Target for TiNbV2O8 (Cmmm): mean nearest-neighbour distance of 1.9351 Å, tolerance 0.0004 Å. The setting varied is biaxial strain in the (001) plane. Calculations use PBEsol in VASP. The available settings are -1.5, -1, -0.5 and 0 %, and no others can be run.

At 0 % the result is 1.9433 Å. Current result: too high. Because stretching a crystal usually moves its atoms apart, -1 % is the setting to try next. The run gives 1.9393 Å.

Right direction, not far enough. Next run at -1.5 %: 1.9351 Å. That meets the target of 1.9351 Å within tolerance. Search closed after three runs.

The table below lists every run from this entry in order of execution.

| strain (%) | mean nearest-neighbour distance (Å) |
|---|---|
| 0 | 1.9433 |
| -1 | 1.9393 |
| -1.5 | 1.9351 |